Goal: find which of 9 crystals of two elements has a density of 4.95 g/cm³, within 0.40 g/cm³. Candidates are calculated one at a time with PBE in VASP 6.6.1. The mean atomic mass of each candidate is already known:

```json
[
  {"candidate": "AlW3", "structure": "Immm", "mean atomic mass (u)": 144.6},
  {"candidate": "MoO2", "structure": "I4/m", "mean atomic mass (u)": 42.6},
  {"candidate": "NbV", "structure": "CsCl type", "mean atomic mass (u)": 71.9},
  {"candidate": "Ag3Pt", "structure": "P2/m", "mean atomic mass (u)": 129.7},
  {"candidate": "HgPd5", "structure": "P3m1", "mean atomic mass (u)": 122.1},
  {"candidate": "Si4C", "structure": "R-3m", "mean atomic mass (u)": 24.9},
  {"candidate": "Cs2Se3", "structure": "Cmc2_1", "mean atomic mass (u)": 100.5},
  {"candidate": "MgS", "structure": "NiAs type", "mean atomic mass (u)": 28.2},
  {"candidate": "Si7Ge", "structure": "I-42m", "mean atomic mass (u)": 33.7}
]
```

The choice is guided by earlier results for crystals of two elements: there, a higher mean atomic mass mostly means a higher density.

We start with HgPd5. Its density comes out as 12.44 g/cm³. The result is above the target, so the next candidate has a lower mean atomic mass. MoO2, at 42.6 u, gives 4.87 g/cm³. The target of 4.95 g/cm³ is met, and the search ends with this crystal.